Using PySCF 2.15.1 with revPBE, a series of runs for ScGaInN3 (P3m1) was made to locate the strain along [1-100] under uniaxial stress that gives a band gap of 0.91 eV to within 0.01 eV. The geometries used here come from an earlier relaxation with PBE. At 0, +0.75, +1.5 and +2.25 %, and at no other setting, runs could be performed.

Starting at 0 %, the calculation yields 0.98 eV.

At the outermost setting the value already exceeded the target, which leaves settings on one side only. Of these, +1.5 % is run next, with a result of 0.91 eV.

That is close enough to 0.91 eV, and the search concludes after two runs.